Finding a target minimum direct gap among crystals that contain selenium

Which of 13 crystals that contain selenium has a minimum direct gap of 0.6 eV, within 0.1 eV? The minimum direct gap is calculated with HSE06 in VASP, one candidate at a time. All structures used here come from an earlier relaxation with r2SCAN+D3(BJ).

The table below gives the known mean atomic mass of each candidate.

```
candidate    structure  mean atomic mass (u)
Mo2Se3S         Pmn2_1                 76.81
Sb2TeSeS           R3m                 96.43
Bi6Te7Se2         C2/m                153.67
Bi3SbTe3Se3         Cm                136.84
Sn2Se3S           P2/m                 84.40
ScInSe3           P3m1                 79.34
In2SeS             R3m                 85.17
Pt4SeS7           P3m1                 90.31
Sb4Te5Se            Cm                120.40
ZrSeS             P3m1                 67.42
Mo2TeSeS2         P3m1                 77.10
Sn3Se4S2          P3m1                 81.79
Sb2TeSe2           R3m                105.81
```

In previous results for crystals that contain selenium, the minimum direct gap is mostly smaller when the mean atomic mass is higher. That trend guides which candidate to try.

Candidate 1 is Sb4Te5Se. The calculation gives 0.4 eV. The result is too low. We move to a crystal with a lower mean atomic mass, Sb2TeSe2 (105.81 u), which gives 0.6 eV. That matches the target 0.6 eV within the tolerance, and the search ends after two runs.